Our task is to find the biaxial strain in the (001) plane at which NbSF2 (P4/mmm) has a Fermi velocity of 5.3 ×10⁵ m/s, within 0.1 ×10⁵ m/s. Calculations with PBEsol, run in ABINIT, will answer it. The choice is restricted to -4.5, -3, -1.5 and 0 %, since these are the only settings at which a run can be made.

The first run, at 0 %, gives 5.0 ×10⁵ m/s.

Starting at an end of the range gave a value that was too low. That leaves a single direction to search in, and the next choice is -1.5 %. It yields 5.3 ×10⁵ m/s. The search is finished, since this value is close enough to 5.3 ×10⁵ m/s. It took two runs.